### Adjusting the pressure to reach a target lattice parameter a in AlAs (zinc blende)

Our goal is a lattice parameter a of 5.700 Å for AlAs (zinc blende), within 0.004 Å, and the setting we can change is the pressure. We find it by running PBE calculations in Quantum ESPRESSO 7.5. We cannot choose any setting we like here. The only ones we can run are 0, 1, 2 and 3 GPa.

We begin at 0 GPa. This first run gives 5.726 Å. At this point the result is too high. Here a basic fact helps us: pressure usually shortens the lattice parameters. Following it, we choose 1 GPa for the next run and obtain 5.698 Å. Because this is within the tolerance, the search is finished after two runs. Interpolating between our results, we find that the value would be exactly 5.700 Å at about 0.93 GPa.